The aim is to identify which of 8 crystals that contain aluminium has a minimum direct gap of 2.46 eV, within 0.08 eV. The minimum direct gap is calculated for one candidate at a time, using PBE+D3(BJ) in CP2K 2026.2. The following table gives the volume per atom of each candidate, taken from previous calculations.

| candidate | volume per atom (Å³) |
|---|---|
| Al4C3 (R-3m) | 11.26 |
| Al4Te2SeS (P3m1) | 26.53 |
| LiAlH2CO5 (Imma) | 9.18 |
| Al4Se3S (P3m1) | 23.70 |
| AlBN2 (P-4m2) | 8.00 |
| AlPS4 (P-42c) | 23.25 |
| AlGa2N3 (P6_3mc) | 11.25 |
| Al5SbAs2P2 (R3m) | 22.95 |

Among crystals that contain aluminium, a larger volume per atom has mostly been found together with a smaller minimum direct gap in earlier results, and the search is directed accordingly.

The first calculation is carried out for Al4C3 and yields a minimum direct gap of 2.07 eV. Being below the target, this result points to a crystal with a smaller volume per atom. LiAlH2CO5, whose volume per atom is 9.18 Å³, gives 5.13 eV. Fitting a straight line to the last two points gives a volume per atom of roughly 10.99 Å³ for the target. Among the candidates left, AlGa2N3, with 11.25 Å³, is closest. Its result is 2.42 eV. This crystal meets the criterion, and no further candidates need to be examined.